The question is at which share of Ga replaced by Al the density of AgGaS2 (I-42d) reaches 4.421 g/cm³, within 0.040 g/cm³, and PET-OMAD-S calculations in UPET are used to find it. The choice is restricted to 0, 25, 50, 75 and 100 %, since those are the only settings at which runs can be made.

The search begins at 0 %, which gives 4.788 g/cm³. The first run used the setting at the very end of the range, and its result was too high, so the search continued with the settings on the only side left, beginning with 25 %. It gave 4.593 g/cm³.

Drawing a straight line through the two most recent points puts the target near 47 %, so the next run is at 50 %, the closest setting available, and it yields 4.395 g/cm³. That falls within the tolerance, so no further runs are needed.